The task is to find, among 14 crystals that contain aluminium, a crystal whose basal-plane phonon-limited hole mobility at 300 K is 271 cm²/(V s), within 30 cm²/(V s). Each candidate is calculated in turn with PBEsol as implemented in Quantum ESPRESSO 7.5. The mobility also draws on other calculations: HSE06 bands from VASP, and GGA electron–phonon couplings from Quantum ESPRESSO. Earlier calculations provide the effective hole mass for every candidate. These values are collected below.

| candidate | hole mass (mₑ) |
|---|---|
| ScAl2GaN4 (R-3m) | 0.7 |
| InAlN2 (R3m) | 0.3 |
| Al2GaInN4 (R3m) | 0.5 |
| Al2SbP (P-4m2) | 0.2 |
| Sc2AlN3 (P-3m1) | 0.4 |
| AlAs (wurtzite) | 0.3 |
| AlB2PN2 (P3m1) | 0.4 |
| MgAl2C2 (P-3m1) | 0.6 |
| AlSb (wurtzite) | 0.2 |
| ScAl2N3 (P3m1) | 1.8 |
| AlBP2 (R3m) | 0.3 |
| Al2AsP (P-4m2) | 0.3 |
| YScAlN3 (P3m1) | 2.0 |
| Al2GaBN4 (I-42m) | 0.6 |

For crystals that contain aluminium, earlier results indicate that the basal-plane phonon-limited hole mobility at 300 K is mostly lower when the effective hole mass is larger. The search makes use of this.

The search begins with ScAl2N3. Its basal-plane phonon-limited hole mobility at 300 K is 10 cm²/(V s). The result lies below the target. Moving to a smaller effective hole mass, we calculate ScAl2GaN4 (effective hole mass 0.7 mₑ) and find 34 cm²/(V s). The value falls short of the target, so we turn to a smaller effective hole mass and calculate Al2SbP (0.2 mₑ), which yields 764 cm²/(V s). The last two results define a straight line that reaches the target at an effective hole mass of about 0.5 mₑ. The nearest candidate still available is Al2GaInN4, with 0.5 mₑ, and its result is 35 cm²/(V s). With the result below the target, we continue with AlAs, whose effective hole mass is smaller at 0.3 mₑ. It gives 293 cm²/(V s). With this result, the crystal sought has been found, after five runs in total.